The question was at which pressure the lattice parameter a of ScAlIn2O6 (R3) reaches 5.296 Å, to within 0.005 Å. I've tried to answer it with PET-OMat-S calculations in UPET. We can run at 0, 5, 10 and 15 GPa, but not at anything in between or beyond those.

The first run, at 0 GPa, gave 5.331 Å. So far the value had come out too high. As pressure usually shortens the lattice parameters, the sensible next step was 10 GPa, and that run gave 5.258 Å. Fitting a straight line to the last two runs points to about 4.8 GPa. The run at 5 GPa, as close to that as the settings allow, gave 5.294 Å. That falls within the tolerance, so no further runs were needed.